At which biaxial strain in the (001) plane does the density of Hg4TeS3 (I-42m) reach 7.47 g/cm³, within 0.01 g/cm³? This is answered by calculations with PET-MAD-S 1.6 in UPET. The setting can take only the values -1.2, 0, +1.2 and +2.4 %, and each run uses one of these.

We begin at 0 %, which yields 7.54 g/cm³. The current value is too high, and stretching a crystal usually lowers its density. Accordingly, +1.2 % is chosen next. It gives 7.50 g/cm³. The last two results, joined by a straight line, meet the target at about +2.1 %. At +2.4 %, the available setting closest to this, the result is 7.47 g/cm³. The result lies within the tolerance of the target value, and the search stops after three runs.